Out of 10 crystals of space group Cmcm that contain chlorine, we look for a crystal whose band gap comes to 2.874 eV, allowing 0.200 eV. Its band gap is computed candidate by candidate with PBE in GPAW.

Each candidate's mean atomic mass, known beforehand, appears in the table that follows.

```
candidate  mean atomic mass (u)
CsCuCl2                   66.84
AuTe2Cl                  121.91
PbBiClO2                  96.73
CsAgCl2                   77.92
CsKCl2                    60.73
SrBiClO2                  72.81
CsNaCl2                   56.70
CsInCl2                   79.66
CuBiSCl2                  75.10
AlCl3                     33.33
```

In earlier results for crystals of space group Cmcm that contain chlorine, a higher mean atomic mass has mostly been accompanied by a smaller band gap. We use this trend to decide which of the candidates to examine. The first candidate is CuBiSCl2, and its band gap comes out as 0.630 eV. Because the last value is too low, the next candidate should have a lower mean atomic mass. AlCl3, at 33.33 u, is chosen and yields 2.987 eV. This is within the tolerance around the target of 2.874 eV, so the crystal sought has been found.